Calculations with HSE06 in the unnamed plane-wave code are used to find at which strain along [0001] under uniaxial stress the volume per atom of Ga3Cu2 (P-3m1) equals 15.503 Å³, within 0.010 Å³. Calculations are available only at 0, +0.75, +1.5 and +2.25 %.

The first run, at +0.75 %, gives 15.470 Å³. So far the value is too low. It is known that stretching a crystal usually gives it more volume, and this points to +1.5 % as the next setting. The calculation there gives 15.525 Å³. The settings +0.75 % and +1.5 % are neighbours, and the target of 15.503 Å³ lies between their results, yet neither result falls within the tolerance. The closer of the two is +1.5 %, with 15.525 Å³. A straight line between the two results would reach the target at about +1.20 %.